The aim of this part was to find the pressure at which the volume per atom of LaCo5 (P6/mmm) reached 14.23 Å³, within 0.06 Å³. To answer this, calculations were run with MACE-MPA-0 in MACE. Runs were possible only at the settings 0, 3, 6, 9 and 12 GPa, so the calculations were limited to these values.

At 0 GPa, the first calculation gave 14.59 Å³. At this point the value was too high. From physics, pressure lowers the volume per atom. Following this, 6 GPa was run next and gave 13.96 Å³. From a straight line through the two most recent runs, the target lay at about 3.4 GPa. The next run was made at 3 GPa, the nearest available setting, and gave 14.25 Å³. This met the target of 14.23 Å³ within the tolerance, so the search was complete.